Target: a lattice parameter a of 4.041 Å for Al (fcc), within 0.006 Å. Setting to vary: share of Al replaced by In. Each value is calculated with PBE in VASP. Only 0, 3.7, 6.25 and 12.5 % can be used as settings.

First run: 3.7 %. Result: 4.071 Å.
Too high. With one point the direction is unclear. A second run at 6.25 % gives 4.092 Å.
Draw a straight line through the last two points. It hits the target near 0.1 %. The next run is at 0 % and gives 4.039 Å.
That is close enough to 4.041 Å. We stop here.